**Searching crystals of space group R3m for a target longitudinal speed of sound**

In this exercise, the longitudinal speed of sound of 16 crystals of space group R3m is calculated one candidate at a time, using PBEsol in VASP, until one comes within 0.2 km/s of 5.0 km/s. Each candidate is listed below together with its mean atomic mass, which is known in advance.

| candidate | mean atomic mass (u) |
|---|---|
| NbAg3TeS3 | 80.04 |
| Mg2PCl | 28.76 |
| CdTe | 120.00 |
| Al4Sb3As | 68.52 |
| AlBSbN | 43.39 |
| Zn2TeSe | 84.33 |
| Al2GaInSb4 | 90.69 |
| ZrSi3GeSnN8 | 34.21 |
| LiAuI2 | 114.43 |
| Al2NiCu | 44.05 |
| MgPbSeS | 85.63 |
| ZnCd3Te3S | 102.18 |
| TlNO3 | 53.28 |
| GaTlAsP | 95.00 |
| AgAuI2 | 139.66 |
| CsKPt4Se6 | 118.85 |

Earlier results for crystals of space group R3m show that those with a higher mean atomic mass mostly have a lower longitudinal speed of sound, and we use this to guide the choice.

1. The first candidate is ZnCd3Te3S, whose longitudinal speed of sound comes out at 3.5 km/s.
2. The result is below the target, so we move to a crystal with a lower mean atomic mass. We choose Al4Sb3As (68.52 u), which gives 4.9 km/s.

The target of 5.0 km/s is met within the tolerance, so this is the crystal we wanted.